Search for a given maximum zone-centre phonon frequency without LO shift among crystals of four elements

The question was which of 11 crystals of four elements had a maximum zone-centre phonon frequency without LO shift of 205.13 cm⁻¹, within 20.00 cm⁻¹. The maximum zone-centre phonon frequency without LO shift was calculated for one candidate at a time with PET-OMat-S in UPET 0.3.1. Values of mean nearest-neighbour distance from earlier calculations were available for all candidates and are given below.

```
candidate   structure  mean nearest-neighbour distance (Å)
TaV2CrC4         C2/m                                2.064
BaMnBiAs       I4/mmm                                2.978
Sc2HfNbAg4       Pmm2                                2.914
Mg3HgSeS3        P3m1                                2.500
Ti2NiWSi4          Pm                                2.419
Si5Ge2SnC4       Pmm2                                2.067
VSi5SnC5           Cm                                1.955
BaSrZr2O6       Fm-3m                                2.277
MnInFeCo        F-43m                                2.592
HfTiCrN3         I4mm                                2.060
GaIn4Sb2P3       Imm2                                2.630
```

The choice of candidates followed earlier results for crystals of four elements, in which a larger mean nearest-neighbour distance mostly came with a lower maximum zone-centre phonon frequency without LO shift.

First, VSi5SnC5 was taken, giving a maximum zone-centre phonon frequency without LO shift of 888.27 cm⁻¹.

The result was too high, so a crystal with a larger mean nearest-neighbour distance was taken next: Sc2HfNbAg4, whose mean nearest-neighbour distance is 2.914 Å. It gave 202.22 cm⁻¹.

The search ended here, since this was the crystal that had been sought.